**Share of Se replaced by S as a handle on the band gap of Na2MgSe2 (P-4m2)**

At which share of Se replaced by S does the band gap of Na2MgSe2 (P-4m2) reach 4.61 eV, to within 0.03 eV? We answer this with PBE0 calculations in VASP 6.6.1. All calculations start from structures relaxed with PBEsol. Runs are possible only at the following settings: 0, 25, 50, 75 and 100 %.

Starting at 75 %, we get 4.39 eV.
We are below the target and cannot yet tell which way to move, so we run at 25 %. The result is 4.08 eV.
The last step went the wrong way, so we turn to 100 %, on the other side. It gives 4.62 eV.
That is close enough to the target of 4.61 eV, and the search stops.
Between the runs, exactly 4.61 eV is reached at about 98.9 %, by interpolation.